Tuning the volume per atom of GeSn3Pb4 (P2) by strain along [001] under uniaxial stress

The task is to find the strain along [001] under uniaxial stress at which the volume per atom of GeSn3Pb4 (P2) reaches 35.920 Å³, within 0.020 Å³. This is determined by calculations with PBEsol in GPAW 26.7.0. Calculations are available only at the following settings: -2, -1, 0, +1 and +2 %.

At 0 %, the calculated value is 36.017 Å³. Given that the present value is too high and that stretching a crystal usually gives it more volume, the appropriate next setting is -1 %. It gives 35.917 Å³. This meets the target of 35.920 Å³ within the tolerance, and the search stops here. Interpolated between the calculated settings, the point at which the value equals 35.920 Å³ lies at about -0.97 %.